Here the goal is a band gap on the k-point mesh of 1.7 eV, to within 0.1 eV, among 11 crystals that contain cobalt. I did the calculations one by one with PBE+U in VASP. Zero stands for any gap under 0.1 eV. The table below lists the formation energy of every candidate, as known from earlier calculations.

```
candidate            formation energy (eV/atom)
CsTiCoO4 (Cm)                             −2.43
Rb3CoF5 (P4/mbm)                          −2.69
Dy2CoPtO6 (P2_1/c)                        −2.60
Co11CuO16 (P2/m)                          −1.34
NaCoF3 (Pnma)                             −2.63
Zn4CoO5 (P3m1)                            −1.68
Na2CoAgO3 (P-1)                           −1.24
Na3CoNi4O8 (C2/m)                         −1.37
CoRhBO4 (Pnma)                            −1.79
Ca3Co2O5 (P1)                             −2.46
EuBe4Co4 (P4_2/nmc)                        0.00
```

I chose the next candidate using a trend from earlier results: for crystals that contain cobalt, a higher formation energy mostly means a smaller band gap on the k-point mesh.

I started with Co11CuO16, which gives 0.0 eV. To bring the value up, CsTiCoO4 is chosen for its lower formation energy (−2.43 eV/atom). Result: 1.5 eV. Linearly, the last two results point to a formation energy of about −2.58 eV/atom. The nearest remaining crystal is Dy2CoPtO6 with −2.60 eV/atom. It comes out at 1.8 eV. So this crystal is the answer, after three runs.